# Search among crystals of space group P2/m that contain tin for a target formation energy

The aim is to identify which of 14 crystals of space group P2/m that contain tin has a formation energy of -0.308 eV/atom within 0.070 eV/atom. Candidates are calculated one after another with SevenNet-l3i5 in SevenNet 0.13.0.

Earlier calculations provide the volume per atom for each candidate. These values are collected below.

```json
[
  {"candidate": "LiSn", "volume per atom (Å³)": 20.85},
  {"candidate": "Ni3AuSn4", "volume per atom (Å³)": 18.83},
  {"candidate": "Ni2CuAuSn4", "volume per atom (Å³)": 19.35},
  {"candidate": "MgSnPb4S6", "volume per atom (Å³)": 25.23},
  {"candidate": "HfZn4SnO8", "volume per atom (Å³)": 12.10},
  {"candidate": "Ni2CuPdSn4", "volume per atom (Å³)": 18.66},
  {"candidate": "GaInSnO5", "volume per atom (Å³)": 13.37},
  {"candidate": "CoCuAu2Sn4", "volume per atom (Å³)": 20.68},
  {"candidate": "HfSiSn2O8", "volume per atom (Å³)": 11.42},
  {"candidate": "Ni2CuAgSn4", "volume per atom (Å³)": 19.44},
  {"candidate": "Si3Sn", "volume per atom (Å³)": 23.71},
  {"candidate": "CuAgAu2Sn4", "volume per atom (Å³)": 22.69},
  {"candidate": "HfCd4SnO8", "volume per atom (Å³)": 13.32},
  {"candidate": "Sn6Se5S", "volume per atom (Å³)": 27.31}
]
```

In earlier results for crystals of space group P2/m that contain tin, the formation energy is mostly higher when the volume per atom is larger. The selection of candidates is based on this.

For HfZn4SnO8, the first candidate, the calculated formation energy is -1.875 eV/atom. The last result falls short of the target. A candidate with a larger volume per atom is therefore calculated: LiSn (20.85 Å³), which yields -0.329 eV/atom. The search ends here, since this crystal reaches the target of -0.308 eV/atom within the tolerance after two runs.